This search goes through 16 crystals that contain antimony to find a density of 3.3 g/cm³ within 0.3 g/cm³. The calculations use LDA in VASP, one candidate at a time. The mean atomic mass of each candidate is already known and is listed below.

| candidate | structure | mean atomic mass (u) |
|---|---|---|
| RuSb2 | Pnnm | 114.86 |
| La2AgAuSb4 | Pccm | 133.71 |
| Ca3SbP | Pm-3m | 54.59 |
| GeSb4Te7 | P-3m1 | 121.07 |
| MgSiSb2 | R3m | 73.98 |
| NiSb | NiAs type | 90.23 |
| InSb | zinc blende | 118.29 |
| LaAuSb2 | P4/nmm | 144.85 |
| BiSb | WC type | 165.37 |
| CdSiSb2 | P-4m2 | 96.00 |
| TaSb2 | C2/m | 141.49 |
| AuSb3 | P4/mmm | 140.56 |
| Ga3Sb | I4/mmm | 82.73 |
| InSb | P4/mmm | 118.29 |
| MgSnSb2 | P-4m2 | 96.63 |
| In2Sb | P6_3/mmc | 117.13 |

Among crystals that contain antimony, a higher mean atomic mass mostly goes with a higher density. This is known from earlier results. We use it to choose the next candidate. For MgSnSb2, the first candidate, the density is 4.8 g/cm³. Since the value is too high, Ga3Sb is taken next for its lower mean atomic mass of 82.73 u. The result is 6.8 g/cm³. Contrary to the expected trend, Ga3Sb lies further from the target. The mean atomic mass alone does not decide the outcome. Since the value is too high, Ca3SbP is taken next for its lower mean atomic mass of 54.59 u. The result is 3.1 g/cm³. This value is within the tolerance. The search ends with this crystal, after three runs.